# The share of Se replaced by Te needed for a given mean nearest-neighbour distance of GeSe (single layer)

To find the share of Se replaced by Te at which GeSe (single layer) has a mean nearest-neighbour distance of 2.606 Å within 0.010 Å, runs at several settings are calculated with PBE in VASP. Calculations are available only at 0, 25, 50, 75 and 100 %.

Starting at 0 %, the result is 2.542 Å. At the first setting, which lies at the edge of the range, the value was too low. The search continues on the only side left, with 50 %, and the result is 2.612 Å. Since the value is now within the tolerance, no further runs are needed. The search took two runs in all. To hit exactly 2.606 Å, interpolation between the runs suggests a setting of about 45.7 %.